At which share of Pt replaced by Cu does the lattice parameter a of Pt (fcc) reach 3.63 Å, to within 0.02 Å? Calculations with PBE in VASP are used to find out. Calculations can be run only at the following settings: 0, 25, 75 and 100 %.

The first run, at 25 %, gives 3.89 Å. That is too high, and one run does not show which way to go, so a second run is made at 75 %. It gives 3.73 Å.

Moving in the same direction, since the last step did not go far enough, we try 100 % and obtain 3.63 Å. The value lies inside the tolerance, so the search finishes with three runs.